Picking a crystal by its elastic constant C11 among crystals that contain bismuth

The task: find, among 9 crystals that contain bismuth, a crystal whose elastic constant C11 is 140 GPa within 9 GPa. We run PBEsol in VASP, one candidate at a time. Here is the formation energy of each candidate, as found in earlier calculations.

| candidate | formation energy (eV/atom) |
|---|---|
| YPtBi (half-Heusler) | -1.055 |
| AlGa3Bi4 (P-43m) | 0.069 |
| Cs2AgBiCl6 (Fm-3m) | -1.388 |
| AgBiSe2 (R-3m) | -0.259 |
| ScGa2BiO6 (R3) | -2.151 |
| GaBiTeO6 (P312) | -1.468 |
| NaMgBi (P4/nmm) | -0.414 |
| In4GeBi2Te (I-42m) | -0.011 |
| LuGa2BiO6 (P4/mmm) | -1.941 |

Among crystals that contain bismuth, a higher formation energy has mostly gone with a lower elastic constant C11 in earlier results. That guides which candidate we try.

1. The first calculation, for GaBiTeO6, gives an elastic constant C11 of 264 GPa.
2. Since that is too high, we choose NaMgBi, with a higher formation energy of -0.414 eV/atom, and obtain 60 GPa.
3. A straight line through the last two results puts the target at a formation energy of about -0.827 eV/atom. The nearest remaining candidate is YPtBi, at -1.055 eV/atom, and it gives 159 GPa.

So here is where the search ends. Going by the results so far and the rule we searched with, the crystal we want should have a formation energy between -1.055 eV/atom and -0.414 eV/atom. None of the untried candidates falls in that window. The closest we got was YPtBi, at 159 GPa.